Matching a target volume per atom within a set of crystals that contain tin

Which of 11 crystals that contain tin has a volume per atom of 10.752 Å³, to within 0.500 Å³? To answer this, candidates are calculated one after another with PET-OMat-S+D3(BJ) in UPET 0.3.1.

Known values of the mean atomic mass are listed for each candidate in the table below.

| candidate | mean atomic mass (u) |
|---|---|
| GeSnO4 (Pmn2_1) | 43 |
| ZnSn5O6 (Pmm2) | 63 |
| ZrSn3Se8 (P-3m1) | 90 |
| HfSn2SeS5 (Cm) | 73 |
| SiGe3Sn2N8 (Pm) | 43 |
| ZrSn2S6 (P-3m1) | 58 |
| TiSnS4 (P-3m1) | 49 |
| Mg2Zn3SnSe3S3 (P31m) | 58 |
| GeSn3O8 (C2/m) | 46 |
| Ge5SnN8 (R-3m) | 42 |
| SnS2 (Fd-3m) | 61 |

In earlier results for crystals that contain tin, the crystals with a higher mean atomic mass mostly also have a larger volume per atom. The search makes use of this.

1. Starting with ZnSn5O6, one obtains a volume per atom of 17.178 Å³.
2. This is too high, so a crystal with a lower mean atomic mass is taken next. The choice is GeSn3O8, with a mean atomic mass of 46 u, and it gives 11.670 Å³.
3. As the result exceeds the target, the next candidate should have a lower mean atomic mass. GeSnO4, at 43 u, is chosen and yields 10.981 Å³.

This result matches the target within the tolerance, so the crystal is the one being looked for. The search required three runs.